# Finding the biaxial strain in the (001) plane that gives ZnTe (zinc blende) a chosen mean nearest-neighbour distance

For ZnTe (zinc blende), the question is which biaxial strain in the (001) plane gives a mean nearest-neighbour distance of 2.6424 Å within 0.0009 Å. It is answered with PET-OMAD-S calculations, run in UPET. Only the settings -0.8, 0, +0.8 and +1.6 % are available for runs.

The search starts at 0 %, with a result of 2.6301 Å.

It is known that stretching a crystal usually moves its atoms apart. As the value obtained so far is too low, the search moves to +0.8 %, and the result there is 2.6361 Å.

A linear estimate from the last two results places the target near +1.64 %, so the next run is at +1.6 %, the closest setting. It gives 2.6422 Å.

This meets the target of 2.6424 Å within the tolerance, and no further runs are needed.